Using PBEsol in Quantum ESPRESSO, we calculate the maximum zone-centre phonon frequency without LO shift of one candidate after another from 11 crystals of space group P-4m2 that contain sulfur until one comes within 20.00 cm⁻¹ of 225.64 cm⁻¹.

Previous calculations provide the volume per atom of each candidate, and the table below gathers them together.

```
candidate  volume per atom (Å³)
Al2CS                    15.174
Mg2TeS                   27.450
KLiH2S2                  19.256
Pb2SeS                   36.811
MgZnS2                   20.774
MgHgS2                   23.889
Zn2TeS                   23.339
Zr2SiGeS2                16.878
ZnCd3S4                  23.309
Hg4Se3S                  28.027
ZnPbS2                   25.849
```

Since earlier results for crystals of space group P-4m2 that contain sulfur show the maximum zone-centre phonon frequency without LO shift mostly to be lower when the volume per atom is larger, the candidates are chosen with this in mind.

The search begins with MgZnS2, for which the calculation gives 349.66 cm⁻¹. As the result lies above the target, the next choice is ZnCd3S4, with a larger volume per atom of 23.309 Å³. It gives 301.84 cm⁻¹. Assuming a straight line through the last two results gives an estimated volume per atom of 27.348 Å³. Of the candidates still open, Mg2TeS, with 27.450 Å³, is closest. It gives 303.24 cm⁻¹. With Mg2TeS the value moved in the wrong direction, which shows that volume per atom does not decide everything. The search continues. As the result lies above the target, the next choice is Hg4Se3S, with a larger volume per atom of 28.027 Å³. It gives 229.28 cm⁻¹. Since this agrees with 225.64 cm⁻¹, the crystal sought has been found, after four runs.